### Finding the pressure at which TiVO4 (I-4m2) reaches a target volume per atom

We want a volume per atom of 10.82 Å³ for TiVO4 (I-4m2), within 0.05 Å³. The setting to change is the pressure. All runs are PBEsol calculations in VASP. The choice is limited to 0, 4, 8, 12 and 16 GPa. A run at a setting in between is not possible.

We begin with 0 GPa and obtain 10.95 Å³.

So far the result is too high. Because pressure lowers the volume per atom, the next setting is 4 GPa. It gives 10.68 Å³.

So none of the available settings works. The results for the neighbours 0 GPa and 4 GPa enclose 10.82 Å³, yet both lie outside the tolerance. The nearer one is 0 GPa, with 10.95 Å³. A straight line through both results reaches 10.82 Å³ near 1.9 GPa.